The density of AlRu (CsCl type) is to be brought to 7.122 g/cm³ (tolerance 0.100 g/cm³) by varying the share of Ru replaced by Ni. Each run uses PET-OMAD-S in UPET. The calculations can be done at 0, 33.3, 66.7 and 100 % and at no other settings.

Run 1, at 33.3 %, gives 7.496 g/cm³. With the value too high and only one run so far, the next run is at 66.7 %. It gives 6.774 g/cm³. Search ended without a match. The results for 33.3 % and 66.7 %, which are neighbouring settings, lie on either side of 7.122 g/cm³, both outside tolerance. 66.7 % is closest at 6.774 g/cm³. Interpolated setting for the target: about 51 %.